Among 11 crystals that contain tantalum, we seek one whose density is 7.0 g/cm³ within 0.3 g/cm³, calculating candidates one by one with PBE in CP2K 2026.2. Known values of mean atomic mass for the candidates are as follows.

| candidate | structure | mean atomic mass (u) |
|---|---|---|
| TaHg3 | Cu3Au type | 195.68 |
| LaTaFe4Si4 | C2/m | 65.56 |
| TiTaSi2 | Immm | 71.25 |
| TaNiSi | half-Heusler | 89.24 |
| TaAl2SbO8 | P2 | 40.39 |
| Ta2Ru2CN3 | C2/m | 77.26 |
| TaNb4N5 | R-3m | 62.26 |
| Ta2CN | Imm2 | 96.98 |
| Ti3Ta2CuRu4 | P4mm | 97.33 |
| TiTa2MoSi8 | Pmm2 | 60.87 |
| Ta2Nb2WSi5 | R-3m | 87.20 |

Earlier results for crystals that contain tantalum show that those with a higher mean atomic mass mostly have a higher density, and this guides the choice of candidates.

The first candidate is Ti3Ta2CuRu4, with a density of 10.7 g/cm³. Since the result exceeds the target, the next choice is TaAl2SbO8, whose mean atomic mass of 40.39 u is lower. It yields 6.4 g/cm³. From a linear estimate, the target should correspond to a mean atomic mass of about 48.34 u. Next is TiTa2MoSi8, whose mean atomic mass of 60.87 u is nearest to that, giving 6.9 g/cm³. This crystal meets the target of 7.0 g/cm³, so the search ends after three runs.